## Computational search for a given elastic constant C13 in crystals that contain magnesium

MACE-MPA-0 calculations in MACE are used to identify, among 13 crystals that contain magnesium, a crystal whose elastic constant C13 equals 37.19 GPa within 3.00 GPa. One candidate is calculated at a time.

For each candidate, the formation energy obtained in earlier calculations is summarised in the table below.

```
candidate           formation energy (eV/atom)
MgHfSi (P6_3/mmc)                       -0.213
Mg4TeSe2S (I-42m)                       -1.195
MgCdSe2 (I-42d)                         -0.944
YMgNO (P4/mmm)                          -2.122
Mg2ZnCdO4 (P4/mmm)                      -1.959
LiMgPt4 (P-6)                           -0.525
MgP2O6 (P4_2/mnm)                       -2.069
Mg3ZnSe4 (P-6m2)                        -1.036
MgPbSeS (P3m1)                          -0.833
Mg2ScAl3O8 (R-3m)                       -3.165
MgInAu2Sn (P-6m2)                       -0.334
MgCu2SiO4 (P-3m1)                       -1.522
Mg4SiPb (R3m)                            0.055
```

In previous results for crystals that contain magnesium, the formation energy and the elastic constant C13 tend to move in opposite directions, so a higher formation energy is taken to indicate a lower elastic constant C13 when candidates are selected. The search begins with MgPbSeS, for which an elastic constant C13 of 27.77 GPa is calculated. Since this result is too low, a crystal with a lower formation energy is selected next: Mg3ZnSe4, with -1.036 eV/atom, which gives 27.63 GPa. This result for Mg3ZnSe4 runs counter to the rule of thumb, so the formation energy cannot be the sole determining factor. The search continues with the remaining candidates. A lower formation energy is sought next because the value is too low, and Mg4TeSe2S, with a formation energy of -1.195 eV/atom, gives 40.14 GPa. The target of 37.19 GPa is thus met by this crystal, and no further candidates were examined.